At which share of Ga replaced by In does the Young's modulus of Ga3AsP2 (Cc) reach 84 GPa, within 1 GPa? Calculations with PBEsol in the unnamed plane-wave code answer this. Values are available at 33.3, 66.7, 83.3 and 100 %. Other settings have no entries.

First run: at 100 %, 78 GPa.

The first result, from an end setting, was too low. Settings on one side are all that is left. We try 83.3 % next. The result is 84 GPa. The target is met within the tolerance. The search ends after two runs.